Which of the films that contain tantalum meets a target electron affinity

The aim is to find, among 8 films that contain tantalum, one with an electron affinity of 2.84 eV, within 0.09 eV. Candidates are calculated one by one with PBEsol in GPAW 26.7.0.

Earlier calculations provide these band gaps for the candidates:

| candidate | crystal structure | film | band gap (eV) |
|---|---|---|---|
| Hf3Ta2O10(001) | – | 8 Å, Ta at the surface | 0.2 |
| ScTaO4(001) | C2/m | 6.5 Å | 3.9 |
| TaPO5(100) | P4/nmm | 12.9 Å | 2.7 |
| TaNbAg2O6(11-20) | R-3 | 8.2 Å | 1.7 |
| TaCuS3(001) | Pnma | 11.7 Å | 0.3 |
| TaBO4(110) | I4_1/amd | 8.8 Å | 3.3 |
| Ta2ZnO6(001) | C2 | 11.7 Å | 3.9 |
| TaInO4(001) | P2/c | 5.2 Å | 2.8 |

Earlier results for films that contain tantalum show that a larger band gap mostly goes with a smaller electron affinity. This guides the choice.

The search starts with TaInO4(001), which gives 4.16 eV. The value exceeds the target, which points to a larger band gap. ScTaO4(001), with 3.9 eV, gives 2.80 eV. With this result, the crystal sought is found after two runs.